Question: at which strain along [001] under uniaxial stress does the mean nearest-neighbour distance of Sc5AlN6 (P2/m) reach 2.1812 Å, within 0.0007 Å? Answered by calculations with PBEsol in VASP. Only the following settings are open for runs: -3, -2, -1 and 0 %.

Starting at 0 %, the result is 2.1858 Å.

So far the value is too high. The next run uses -2 %, chosen because stretching a crystal usually moves its atoms apart. It gives 2.1760 Å.

Straight-line estimate: -0.9 %. Next run at the nearest available setting, -1 %. Result 2.1809 Å.

The target was 2.1812 Å, and this result is within tolerance. Done.

Each of the runs above appears in the following table, earliest first.

<table>
<tr><th>strain (%)</th><th>mean nearest-neighbour distance (Å)</th></tr>
<tr><td>0</td><td>2.1858</td></tr>
<tr><td>-2</td><td>2.1760</td></tr>
<tr><td>-1</td><td>2.1809</td></tr>
</table>